### Screening of films with (001) faces for a wanted electron affinity

Calculations with r2SCAN in VASP are made for one candidate at a time, to find which of 15 films with (001) faces has an electron affinity of 4.254 eV within 0.100 eV. The candidates are listed below together with their band gap, taken from earlier calculations.

| candidate | crystal structure | film | band gap (eV) |
|---|---|---|---|
| TiGeO4(001) | P2_1/c | 4.9 Å | 2.83 |
| BaO2(001) | I4/mmm | 13.5 Å | 2.84 |
| LaLuO3(001) | P2_1/m | 13.3 Å | 3.20 |
| CdO(001) | P4_2/mnm | 3.6 Å | 1.57 |
| HfSe2(001) | P2_1/c | 9.9 Å | 1.30 |
| Si(001) | diamond | 9.5 Å, H-capped | 1.53 |
| AgPbAsS3(001) | P2_1/c | 3.6 Å | 1.73 |
| AlN(001) | rock salt | 8.1 Å | 3.85 |
| PbF2(001) | P4_12_12 | 12.1 Å | 4.71 |
| La3SiI5(001) | P-1 | 9.1 Å | 0.69 |
| SrWO4(001) | I4_1/a | 11.8 Å | 4.77 |
| YWN3(001) | C2/c | 8.7 Å | 1.88 |
| RhAsTe(001) | P2_13 | 6.2 Å | 0.46 |
| CsGaS2(001) | C2/c | 11.0 Å | 3.23 |
| CaTiO3(001) | Pnma | 8.0 Å | 2.64 |

It is known from earlier results for films with (001) faces that the electron affinity is mostly smaller when the band gap is larger. The search is directed accordingly.

As the first candidate, CsGaS2(001) is calculated, and its electron affinity comes out as 2.290 eV. As the value is too low, HfSe2(001) is calculated next, its band gap being smaller at 1.30 eV. The result is 4.245 eV. With 4.245 eV, HfSe2(001) lies within the tolerance, and the search is completed after two runs.